Using PBEsol in VASP 6.6.1, I searched for the share of Hf replaced by Zr that brings the lattice parameter b of Hf3TiO8 (Immm) to 6.771 Å, within 0.002 Å. The available settings are 0, 33.3, 66.7 and 100 %. No runs are possible between or beyond these values.

I started at 66.7 %, which gave 6.758 Å. The result lies below the target, but one run says nothing about the direction, so I added a run at 33.3 %. That gave 6.739 Å. Following a straight line through the last two runs leads to about 90 %. The nearest available setting, 100 %, gave 6.771 Å. Since this lies within the tolerance, no further runs were needed. The search took three runs in total.